This search went through 9 crystals that contain nitrogen to find one with a density of states near the Fermi level of 0.12 states/eV per atom, within 0.01 states/eV per atom, with the density of states near the Fermi level obtained for each candidate in turn from r2SCAN+D3(BJ)-ATM calculations in the unnamed plane-wave code. The calculations started from crystal structures that had been relaxed with r2SCAN.

The table below gives the mean atomic mass of every candidate, which was known beforehand.

| candidate | mean atomic mass (u) |
|---|---|
| ZrMo3N4 (P-3m1) | 54.4 |
| In5As3N2 (R3m) | 82.7 |
| Ta2Nb3N5 (R-3m) | 71.1 |
| MgSc2N (P6_3/mmc) | 32.1 |
| Ti2Nb3N5 (R-3m) | 44.4 |
| WMo3N4 (P2/m) | 66.0 |
| Hf2CN (R3m) | 95.7 |
| Zr2Nb3N5 (R-3m) | 53.1 |
| Nb3Ru2N5 (R-3m) | 55.1 |

Earlier results for crystals that contain nitrogen showed that those with a higher mean atomic mass mostly had a lower density of states near the Fermi level, and this guided the choice of candidates.

We started with Zr2Nb3N5, which gave 0.42 states/eV per atom.

That was too high, so a crystal with a higher mean atomic mass came next: In5As3N2, whose mean atomic mass was 82.7 u. It gave 0.12 states/eV per atom.

That result matched 0.12 states/eV per atom within the tolerance, so the search stopped after two runs.